The question is: what biaxial strain in the (001) plane brings the band gap of CsAuTe (Pmma) to 0.95 eV, to within 0.02 eV? The calculations use PBEsol in FLEUR. Runs can be done at -3.6, -2.4, -1.2 and 0 %, and at no other setting.

Run 1 is at 0 % and gives 1.05 eV. The result of the first run, made at the edge of the range of settings, was above the target. This leaves settings on one side only. Of these, −1.2 % is run next, with the result 1.00 eV. A straight line through the last two runs reaches the target at about −2.4 %. The nearest available setting is −2.4 %, and it gives 0.91 eV. Settings −2.4 % and −1.2 % bracket the target of 0.95 eV, yet both results lie outside the tolerance, and no setting exists between them. The best available result is therefore 0.91 eV, obtained with −2.4 %. Drawing a straight line between the two results gives about −1.9 % as the point where the target would be reached.